We want to find the pressure at which ZnHgS2 (P3m1) attains a lattice parameter a of 3.80 Å, to within 0.01 Å. This is done with a series of calculations using LDA in VASP. For this question we are restricted to runs at 0, 2, 4, 6 and 8 GPa.

A first calculation at 0 GPa returns 3.91 Å.

The result up to this point is too high. It is known that pressure usually shortens the lattice parameters, so the setting has to be shifted accordingly, and with 4 GPa the calculation gives 3.83 Å.

A linear estimate from the last two runs places the target at roughly 5.5 GPa, so the next run is at the nearest available setting, 6 GPa. It gives 3.79 Å.

The result is close enough to the target value of 3.80 Å to fall within the tolerance, and the search is complete after three runs.